Finding a crystal with a given ionisation energy among films that contain cadmium

The candidates are 13 films that contain cadmium. The goal is an ionisation energy of 5.922 eV, within 0.030 eV. We calculate the ionisation energy of one candidate after another, with PBE in Quantum ESPRESSO 7.5. The table below gives the mean nearest-neighbour distance for each candidate. The values come from earlier calculations.

| candidate | crystal structure | film | mean nearest-neighbour distance (Å) |
|---|---|---|---|
| CaCdAsCl(11-20) | P-6m2 | 7.0 Å | 2.65 |
| ZnCdBrN(11-20) | R3m | 6.9 Å | 2.14 |
| ZnCdHgTe3(010) | Cm | 4.6 Å | 2.68 |
| ZnCd2Hg2Te5(11-20) | R3m | 4.6 Å | 2.74 |
| Zn3CdO4(11-20) | P3m1 | 6.7 Å | 1.96 |
| Zn2CdSe2S(010) | Cm | 4.1 Å | 2.36 |
| HgCdSe2(11-20) | P3m1 | 6.6 Å | 2.63 |
| Zn2CdHgS4(11-20) | P3m1 | 8.0 Å | 2.38 |
| CdO(110) | zinc blende | 7.3 Å | 2.16 |
| Cd5Se2S3(11-20) | R-3m | 4.0 Å | 2.53 |
| Mg2ZnCdO4(11-20) | P3m1 | 5.0 Å | 1.96 |
| Cd5HgS6(010) | Cm | 6.3 Å | 2.51 |
| CdTe(110) | zinc blende | 4.7 Å | 2.79 |

Among films that contain cadmium, earlier results link mean nearest-neighbour distance and ionisation energy. A larger mean nearest-neighbour distance mostly means a lower ionisation energy. We pick candidates on that basis.

Zn2CdSe2S(010) is calculated first. Its ionisation energy is 5.886 eV.

Below the target. The next candidate, CdO(110), has a smaller mean nearest-neighbour distance of 2.16 Å. It gives 5.692 eV.

CdO(110) went the wrong way, against the rule of thumb. The mean nearest-neighbour distance alone does not decide the result. We continue. With the last result too low, Zn3CdO4(11-20) is chosen next for its smaller mean nearest-neighbour distance of 1.96 Å. Its calculation gives 5.934 eV.

This is the crystal we were looking for.